**Finding the share of Zn replaced by Cd that gives MgZn2O3 (Cm) a set band gap**

Goal: a band gap of 2.56 eV ± 0.07 eV for MgZn2O3 (Cm), by varying the share of Zn replaced by Cd. Calculations: HSE06@PBE, GPAW. Each structure was first relaxed with PBEsol. Runs are possible only at 0, 25, 50, 75 and 100 %.

The first run, at 25 %, gives 2.87 eV. This is too high. To find the direction, a second run at 75 % gives 2.16 eV. Drawing a straight line through the last two results gives roughly 47 %. The closest setting, 50 %, yields 2.54 eV. The target of 2.56 eV is met within the tolerance, and the search stops here.